For SrHfBi6 (P4/mmm), the share of Bi replaced by Sb is sought at which a mean nearest-neighbour distance of 3.21 Å is obtained, with a tolerance of 0.01 Å. All runs were carried out with PBEsol in VASP 6.6.1. The set of settings for which runs are possible is limited to 0, 33.3, 66.7, 83.3 and 100 %.

A first run at 100 % gives 3.18 Å. A value that was too low was obtained at the extreme setting used first, so that only one side of the range was left to be searched. The calculation with 83.3 % gave 3.21 Å. The target value, 3.21 Å, is thus reached within the tolerance, and the search was stopped.